We want the share of N replaced by P at which TaNO (P2_1/c) has a gap between filled and empty levels of 2.39 eV. A deviation of up to 0.02 eV is acceptable. The calculations use DD-RSH-CAM in the unnamed code. Before these calculations, all structures had been relaxed with HSE06. Only the settings 0, 4.17, 6.25 and 12.5 % are available for the calculations.

The first run is at 4.17 %. It gives 2.49 eV. The result is above the target. To learn which way the value moves, we run at 6.25 %. This gives 2.43 eV. The direction is correct. The step was too small, so we try 12.5 %. This gives 2.39 eV. The result agrees with the target 2.39 eV within the tolerance. We stop after three runs.